Calculations with PBE in the unnamed code are used to answer one question: at which share of Eu replaced by Ba does EuO (rock salt) reach a density of 6.41 g/cm³, within 0.10 g/cm³? Runs can only be made at 0, 25, 50, 75 and 100 %.

At 25 %, the starting point, the value comes out as 7.71 g/cm³. We are above the target so far. To learn which way to go, we calculate at 50 % as well, which gives 6.97 g/cm³. A straight line through the last two runs reaches the target at about 69 %. The nearest available setting is 75 %, which gives 6.37 g/cm³. This is within the tolerance of the target, so the search ends after three runs.